### Finding a wanted change in volume per atom among bismuth-doped crystals

Among 11 bismuth-doped crystals, you look for a change in volume per atom of 0.81 %, with a tolerance of 0.10 %. The calculations run one by one in UPET with PET-MAD-S 1.6.

The table below lists the distance to the site's neighbours of each candidate, taken from earlier calculations.

```json
[
  {"candidate": "IrSnSe", "crystal structure": "P2_1/c", "defect": "Bi-doped, cell of 36 atoms", "mean distance to neighbours (Å)": 2.729},
  {"candidate": "Ag3AsS4", "crystal structure": "P-43m", "defect": "Bi-doped, cell of 32 atoms", "mean distance to neighbours (Å)": 2.579},
  {"candidate": "InCuSe2", "crystal structure": "I-42d", "defect": "Bi-doped, cell of 32 atoms", "mean distance to neighbours (Å)": 2.821},
  {"candidate": "MoSiGe", "crystal structure": "I4mm", "defect": "Bi-doped, cell of 27 atoms", "mean distance to neighbours (Å)": 2.777},
  {"candidate": "ThGeSe", "crystal structure": "I4/mmm", "defect": "Bi-doped, cell of 30 atoms", "mean distance to neighbours (Å)": 3.099},
  {"candidate": "SnPbTe2", "crystal structure": "P4/mmm", "defect": "Bi-doped, cell of 32 atoms", "mean distance to neighbours (Å)": 3.196},
  {"candidate": "Hf4TiC2N3", "crystal structure": "R3m", "defect": "Bi-doped, cell of 30 atoms", "mean distance to neighbours (Å)": 2.436},
  {"candidate": "Si2GeSn", "crystal structure": "P-6m2", "defect": "Bi-doped, cell of 32 atoms", "mean distance to neighbours (Å)": 2.686},
  {"candidate": "LaNiAuSn2", "crystal structure": "Cmme", "defect": "Bi-doped, cell of 30 atoms", "mean distance to neighbours (Å)": 2.834},
  {"candidate": "SrGaGeH", "crystal structure": "P3m1", "defect": "Bi-doped, cell of 36 atoms", "mean distance to neighbours (Å)": 2.648},
  {"candidate": "RhIr3O8", "crystal structure": "Cmmm", "defect": "Bi-doped, cell of 24 atoms", "mean distance to neighbours (Å)": 2.122}
]
```

We pick candidates with a simple rule that holds for bismuth-doped crystals: a larger distance to the site's neighbours usually comes with a smaller change in volume per atom. For Bi-doped Ag3AsS4, the first candidate, you obtain 2.76 %. That is too high, so the next candidate has a larger distance to the site's neighbours: Bi-doped LaNiAuSn2, with 2.834 Å. It gives 0.84 %. That matches the target of 0.81 %, and the search ends after two runs.